**A target refractive index at 589 nm with excitons among crystals that contain oxygen**

The aim is to find, among 12 crystals that contain oxygen, one with a refractive index at 589 nm with excitons of 2.133 to within 0.020. Each candidate was calculated in turn with HSE06+BSE in VASP 6.6.1. All structures were relaxed with r2SCAN before these calculations. Each candidate's mean atomic mass, already known, is given below.

\begin{tabular}{lr}
\hline
candidate & mean atomic mass (u) \\
\hline
ZrGeO4 (Pmn2\_1) & 38 \\
BaZrO3 (cubic perovskite) & 55 \\
YPO4 (I4\_1/amd) & 31 \\
NbInO4 (C2/m) & 45 \\
TiGeO4 (Pmn2\_1) & 31 \\
YScNb2O8 (I-4) & 37 \\
Mg3Cd2O5 (Immm) & 38 \\
KAlC2O6 (R-3) & 19 \\
MgAl2O4 (spinel) & 20 \\
HfGeO4 (I4\_1/a) & 53 \\
MoPbO4 (I4\_1/a) & 61 \\
NaYO2 (R-3m) & 36 \\
\hline
\end{tabular}

For crystals that contain oxygen, earlier results show that a higher mean atomic mass mostly goes with a higher refractive index at 589 nm with excitons. The choice of candidate follows this.

The search starts with MgAl2O4, giving 1.777.

That is too low, so next is a crystal with a higher mean atomic mass: ZrGeO4, at 38 u. It gives 2.134.

This meets the target of 2.133, so it is the crystal in question.